# Which strain along [001] under uniaxial stress gives BaZrO3 (cubic perovskite) the volume per atom we want

Here's the question. At what strain along [001] under uniaxial stress does the volume per atom of BaZrO3 (cubic perovskite) reach 14.54 Å³, within 0.02 Å³? We answer it with PBEsol calculations in VASP. We can't pick any setting we like. We can run at -2, -1, 0, +1 and +2 %, and only there.

At 0 %, the result is 14.63 Å³. That's our starting point. The last value was too high. We know stretching a crystal usually gives it more volume. That tells us the side to search. −2 % is next, and it gives 14.46 Å³. A linear estimate from the last two runs says about −1.1 %. Closest available is −1 %. It gives 14.54 Å³. Close enough to 14.54 Å³. We can stop.